At which biaxial strain in the (001) plane does the band gap of Ge3SnSe4 (Pm) come to 0.766 eV, within 0.010 eV? This was determined from rev-vdW-DF2 calculations performed in VASP. Runs are available at -0.75, 0, +0.75 and +1.5 % and at no other settings.

The first run was performed at 0 % and gave 0.583 eV. The value is too low, and one point alone does not indicate the direction of the trend. A second run at -0.75 % gave 0.432 eV.

A linear estimate based on the last two runs places the target near +0.91 %. We therefore calculated at +0.75 %, the closest available setting, and obtained 0.735 eV. The change was in the correct direction but insufficient, and we therefore proceeded to +1.5 %, which yielded 0.766 eV. The result is within the tolerance, and no further runs were needed. In total the search took four runs.